Here the task is to find, among 12 crystals that contain oxygen, a crystal with a density of states near the Fermi level of 0.32 states/eV per atom, within 0.02 states/eV per atom. The density of states near the Fermi level is calculated in Quantum ESPRESSO 7.5 with PBE, candidate by candidate. The crystal structures had been relaxed beforehand with r2SCAN. The mean atomic mass of each candidate is already known and is listed below.

```
candidate          structure  mean atomic mass (u)
Sr2PbO3                 Immm                  71.7
Al2SnPbO6                R32                  47.6
YTiO3       cubic perovskite                  37.0
SrCu2O3                 Cmmm                  43.8
ZnCdCu2O4                 Pm                  46.1
KScNb2O6                Amm2                  36.6
AgNO3                   R-3c                  34.0
BaSrHfNbO6             F-43m                  59.2
ZrNbPb2O6               P4mm                  69.5
NbRuO4                  Cmmm                  43.0
BaSrTiNbO6             F-43m                  46.2
NaMoSO                   R3m                  41.7
```

The choice of candidates rests on earlier results for crystals that contain oxygen: in these, a higher mean atomic mass usually comes with a lower density of states near the Fermi level. The first candidate is Sr2PbO3, whose density of states near the Fermi level comes out as 0.14 states/eV per atom. Since the value is too low, BaSrHfNbO6 is chosen next for its lower mean atomic mass of 59.2 u. It yields 0.22 states/eV per atom. A linear estimate from the last two results places the target near a mean atomic mass of 43.6 u. The closest remaining candidate is SrCu2O3, at 43.8 u, which yields 0.31 states/eV per atom. This crystal is therefore the one sought, and the search ends.